The aim is to find the pressure at which MgSn5O6 (Cm) has a density of 6.8 g/cm³, within 0.1 g/cm³. The runs were made with r2SCAN+D3(BJ) in GPAW 26.7.0. Runs are possible at 0, 3, 6 and 9 GPa, and not at any setting in between.

The result of the first run, at 6 GPa, is 6.6 g/cm³. Here the value is too low, and pressure raises the density. This points to 9 GPa as the next setting, which yields 6.8 g/cm³. The target, 6.8 g/cm³, is reached within the tolerance, so the search ends.